For CrSb (NiAs type), we seek the pressure that brings the minimum optical phonon frequency to 169.86 cm⁻¹, allowing a deviation of 2.00 cm⁻¹. The values come from unnamed-code calculations with PBEsol. Calculations are available at 0, 5, 10 and 15 GPa and at no other settings.

A first calculation is made at 0 GPa and returns 142.24 cm⁻¹. The first run was placed at one end of the range of settings, and its result came out too low. Only settings on one side are left to try, so the search moves to 10 GPa, which gives 165.12 cm⁻¹.

Still short of the target after a step in the correct direction, the search continues at 15 GPa, which gives 174.36 cm⁻¹. No available setting meets the target of 169.86 cm⁻¹ within the tolerance. It lies between the results for 10 GPa and 15 GPa, which are neighbours, and the nearer one is 15 GPa, giving 174.36 cm⁻¹. Joining the two results by a straight line gives about 12.6 GPa.

For reference, the table below lists every run in the sequence in which it was made.

| pressure (GPa) | min. optical phonon at Γ (cm⁻¹) |
|---|---|
| 0 | 142.24 |
| 10 | 165.12 |
| 15 | 174.36 |